The question is at what pressure the volume per atom of Ag2SnPbO4 (P-6m2) reaches 15.15 Å³, to within 0.08 Å³. It is answered by calculations with PBEsol in SIESTA. For reference, the available settings are 0, 3, 6, 9 and 12 GPa, and no others.

At 3 GPa the calculation returns 16.19 Å³. 6 GPa was chosen next because pressure lowers the volume per atom and the last value was too high. It comes out at 15.78 Å³. The last two runs, joined by a straight line, point to roughly 10.6 GPa. Running at 12 GPa, the nearest available, gives 15.12 Å³. Inside the tolerance, so no further runs are needed. Three runs in all.